We search 13 point defects in crystals that contain arsenic for a maximum gap near the Fermi level of 0.487 eV, within 0.050 eV, calculating one candidate at a time with r2SCAN+D4 in the unnamed plane-wave code. Earlier calculations give the distance to the site's neighbours of each candidate:

<table>
<tr><th>candidate</th><th>crystal structure</th><th>defect</th><th>mean distance to neighbours (Å)</th></tr>
<tr><td>Al4SbAs2P</td><td>P-42m</td><td>Si-doped, cell of 64 atoms</td><td>2.4456</td></tr>
<tr><td>ZnInAsSe</td><td>R3m</td><td>Ga-doped, cell of 28 atoms</td><td>2.6102</td></tr>
<tr><td>Ga7As3P4</td><td>R3</td><td>Zn-doped, cell of 28 atoms</td><td>2.3792</td></tr>
<tr><td>AlGaBAs3</td><td>P3m1</td><td>In-doped, cell of 54 atoms</td><td>2.5320</td></tr>
<tr><td>Ga3AsP2</td><td>Cm</td><td>Se-doped, cell of 36 atoms</td><td>2.5296</td></tr>
<tr><td>AlIn4As2P3</td><td>R3m</td><td>Se-doped, cell of 30 atoms</td><td>2.7192</td></tr>
<tr><td>AlGa2SbAs2</td><td>P3m1</td><td>5.56% Zn</td><td>2.5092</td></tr>
<tr><td>In3AsP2</td><td>P3m1</td><td>Se-doped, cell of 24 atoms</td><td>2.7424</td></tr>
<tr><td>Zn2AsHO5</td><td>P-1</td><td>Si-doped, cell of 36 atoms</td><td>1.6301</td></tr>
<tr><td>Ag3AsS4</td><td>Pmn2_1</td><td>Se-doped, cell of 32 atoms</td><td>2.5846</td></tr>
<tr><td>Mg2Si2AsP3</td><td>C2</td><td>16.7% S</td><td>2.4859</td></tr>
<tr><td>Al4Ga2As3P3</td><td>P3m1</td><td>Mg-doped, cell of 48 atoms</td><td>2.4801</td></tr>
<tr><td>Al2In2SbAs3</td><td>Pmm2</td><td>P-doped, cell of 32 atoms</td><td>2.4952</td></tr>
</table>

Among point defects in crystals that contain arsenic, a larger distance to the site's neighbours has mostly gone with a smaller maximum gap near the Fermi level in earlier results, and the search uses this.

1. The calculation for Se-doped Ga3AsP2, the first candidate, gives 1.681 eV.
2. The result is above the target. We turn to Se-doped In3AsP2, whose distance to the site's neighbours is larger at 2.7424 Å, and obtain 0.469 eV.

This result lies within the tolerance, which identifies the crystal being searched for.